We calculate the transverse speed of sound of MgSe (rock salt) with PBEsol in VASP 6.6.1 at several values of the share of Se replaced by Te, and stop when it reaches 2.621 km/s within 0.030 km/s. We restrict the search to 0, 16.7, 66.7, 83.3 and 100 %, since the setup allows runs at these settings only.

Our first run uses 16.7 % and returns 3.079 km/s. We are above the target, but one result cannot show the direction. A second run at 0 % gives 3.237 km/s. Drawing a straight line through the last two results, we expect the target at about 65 %. The closest setting we can use is 66.7 %, which gives 2.751 km/s. The last two runs define a straight line that meets the target at roughly 85 %. We take 83.3 %, the nearest available setting, and obtain 2.671 km/s. By a linear estimate, the target lies at about 94 %. The run at 100 %, the nearest available setting, gives 2.602 km/s. This falls within the tolerance, which completes the search in five runs.

All runs so far appear in the following table in the order in which they were made.

| share replaced (%) | transverse speed of sound (km/s) |
|---|---|
| 16.7 | 3.079 |
| 0 | 3.237 |
| 66.7 | 2.751 |
| 83.3 | 2.671 |
| 100 | 2.602 |